The aim is the share of Te replaced by Se that brings the formation energy of AgInTe2 (I-42d) to -0.46 eV/atom, within 0.01 eV/atom. Calculations with PET-MAD-S 1.6+D3(BJ) in UPET answer this. Runs exist for 0, 25, 50, 75 and 100 % and for no other setting.

The first run, at 100 %, gives -0.50 eV/atom.

The value from the first run, made at an extreme setting, is below the target. The search therefore moves to the settings on one side, starting with 75 %, which gives -0.46 eV/atom.

The result matches the target of -0.46 eV/atom within tolerance, and no further runs are needed.